The lattice parameter a of Sc2V2CuPt (P4/mmm) should come to 2.98 Å, within 0.01 Å. The question is which pressure achieves this, and PBEsol calculations in VASP settle it. The calculations could be run only at 0, 4, 8 and 12 GPa.

At 8 GPa, the first calculation yields 3.01 Å. The value stands too high at this point. Because pressure usually shortens the lattice parameters, the right move is clear. The search goes to 12 GPa. There it finds 2.98 Å. This result is close enough to the target of 2.98 Å. The search is over after two runs.